At which share of Ge replaced by Si does the lattice parameter b of Ni2PdPtGe4 (Pm) reach 3.553 Å, within 0.006 Å? Calculations with PBEsol in VASP 6.6.1 answer this. Calculations are available only at the following settings: 0, 25, 50, 75 and 100 %.

The first run, at 100 %, gives 3.428 Å.

Starting at an extreme setting gave a value below the target. The remaining candidates therefore all lie on one side, and 75 % is tried next. The result is 3.446 Å.

Continuing in the same direction, the run at 50 % yields 3.487 Å.

The linear estimate from the last two runs is about 10 %. We take 0 %, the nearest setting available, and obtain 3.551 Å.

The search is complete, since the result now meets the target of 3.553 Å within the tolerance. It used four runs.